There are 11 crystals that contain indium to choose from, and the target is a band gap of 0.535 eV, within 0.100 eV. Each candidate gets its own mBJ calculation in VASP. Structural relaxation was done beforehand, with r2SCAN.

The mean atomic mass of every candidate is already known and is listed below.

```
candidate           mean atomic mass (u)
AlGaIn4N6 (Cm)                      53.3
In3SbAsP (Pm)                       95.4
In3SbP2 (Imm2)                      88.0
In2HgSe4 (I-4)                     106.6
Y2ScIn5N8 (Pm)                      56.8
Al2GaInO6 (Cm)                      33.5
AlInO3 (R-3)                        38.0
NbInPb2O6 (P4/mmm)                  71.8
Y2Sc2AlInN6 (P2/m)                  41.1
GaInAs2 (P3m1)                      83.6
Al2In4SbAs5 (Cm)                    84.1
```

Previous results offer a hint for crystals that contain indium: where the mean atomic mass is higher, the band gap is mostly smaller. The first candidate is AlGaIn4N6, and its band gap comes out as 1.678 eV. Above the target, then. Next in line is GaInAs2, chosen for its higher mean atomic mass of 83.6 u, and it gives 0.576 eV. This crystal fits, and the search ends here.